A target electron affinity among single layers

Among 10 single layers, we look for one with an electron affinity of 4.8 eV ± 0.1 eV. Candidates are calculated one by one with LDA in PySCF 2.15.1. The crystal structures were relaxed beforehand with r2SCAN+rVV10. Table: band gap for each candidate, from earlier calculations.

```
candidate	band gap (eV)
Ge2Sb2S5	0.56
PbBr2	2.73
Ge2Sb2Se5	0.55
MoO3	1.71
GeO	2.11
Sn3Se3S	0.27
MoTe2	1.08
WS2	1.88
GeSnSeS	0.97
SnO	2.50
```

In earlier results for single layers, band gaps and electron affinities mostly move in opposite directions. A larger band gap thus suggests a smaller electron affinity.

The first candidate is SnO. Its electron affinity comes out as 3.2 eV. Too low, so next a crystal with a smaller band gap: MoTe2, at 1.08 eV. It gives 4.0 eV. The value falls short of the target, so the choice moves to a smaller band gap. Ge2Sb2Se5 (0.55 eV) gives 4.8 eV. With this result the target 4.8 eV is met, and this crystal is the answer.